The task is to find the biaxial strain in the (001) plane at which the volume per atom of CoNi2Si6 (Immm) reaches 12.851 Å³, within 0.030 Å³. This is determined by calculations with PET-OMat-S in UPET 0.3.1. Runs are limited to -1.5, 0, +1.5 and +3 %.

At 0 %, the calculated value is 13.043 Å³. The current result is too high. Since stretching a crystal usually gives it more volume, the next run uses -1.5 %, on the side this indicates. It gives 12.844 Å³. This is within the tolerance, and the search ends.